Finding the strain along a shortest lattice vector under uniaxial stress that gives PtSnS4 (single layer) a chosen ionisation energy

At which strain along a shortest lattice vector under uniaxial stress does the ionisation energy of PtSnS4 (single layer) reach 6.28 eV, within 0.01 eV? Calculations with PBEsol in CP2K answer this. Calculations are available only at the following settings: 0, +1, +2 and +3 %.

The first run, at 0 %, gives 6.22 eV. Since the first run already sat at one end of the range of settings and its value was too low, the remaining candidates all lie on one side of it. Of these, +2 % comes next, and it gives 6.33 eV. A straight line through the last two runs reaches the target at about +1.1 %. The nearest available setting is +1 %, which gives 6.28 eV. This lies close enough to the target, and we stop here.